**Tuning the lattice parameter a of FeSi (P2_13) by pressure**

For FeSi (P2_13), the pressure is sought at which the lattice parameter a equals 4.3295 Å within a tolerance of 0.0030 Å. The calculations use LDA in SIESTA. At settings other than 0, 4, 8 and 12 GPa, no runs could be done.

Starting at 0 GPa, one obtains 4.3724 Å. It is known that pressure usually shortens the lattice parameters. With the current value too high, the search therefore moves to 8 GPa, where the result is 4.3295 Å. The result therefore agrees with the target of 4.3295 Å within the tolerance, and no further run is needed.